The aim was to find which of 9 crystals with the spinel structure that contain sulfur had a density of 3.93 g/cm³, within 0.04 g/cm³. The density was calculated with PBE in the unnamed plane-wave code for one candidate at a time. The following table gives the mean atomic mass of each candidate, which was known before the search began.

| candidate | mean atomic mass (u) |
|---|---|
| ZnAl2S4 | 35.37 |
| MgAl2S4 | 29.50 |
| ZnCr2S4 | 42.52 |
| Ti2CuS4 | 41.07 |
| MgIn2S4 | 54.60 |
| MnCr2S4 | 41.02 |
| LiTi2S4 | 32.99 |
| Cr2CdS4 | 49.23 |
| Al2CdS4 | 42.09 |

Among crystals with the spinel structure that contain sulfur, a higher mean atomic mass had been found mostly to go with a higher density in earlier results. The search made use of this trend.

1. For LiTi2S4, the first candidate, the calculated density was 2.92 g/cm³.
2. To raise the result, a candidate with a higher mean atomic mass was selected, namely Cr2CdS4 (49.23 u). It gave 4.18 g/cm³.
3. The value lay above the target, so the search moved to a lower mean atomic mass. For ZnCr2S4, with 42.52 u, the calculation gave 3.91 g/cm³.

With this result the search was complete, as the crystal met the target.